Selecting among crystals that contain lead by minimum direct gap

Which of 10 crystals that contain lead has a minimum direct gap of 2.38 eV, within 0.07 eV? We answer this by calculating the minimum direct gap of one candidate after another with optB86b-vdW in VASP. The crystal structures had been relaxed with PBE before these calculations.

Below, each candidate is listed with its known mean atomic mass.

```
candidate   structure  mean atomic mass (u)
Pb2SbPO6        Fm-3m                  66.3
Pb4Te2SeS        Pmm2                 149.4
HfPb4O6          R-3c                 100.3
PbZrO3         I4/mcm                  69.3
MgPb2SeS2        Imm2                  97.0
PbSbAsO6         P312                  55.5
ScPb2BiO6        Imm2                  76.4
BaTi2PbO6        I4mm                  53.6
Pb6Te3Se2S         C2                 151.3
ZrTiPb2O6      P4/mmm                  64.9
```

For crystals that contain lead, earlier results indicate that the minimum direct gap is mostly smaller where the mean atomic mass is higher. This trend guides the search.

For Pb2SbPO6, the first candidate, the minimum direct gap comes out as 2.17 eV.

The value is too low. We therefore turn to PbSbAsO6, whose mean atomic mass is lower at 55.5 u, and obtain 2.39 eV.

This crystal meets the target, and no further candidates are examined.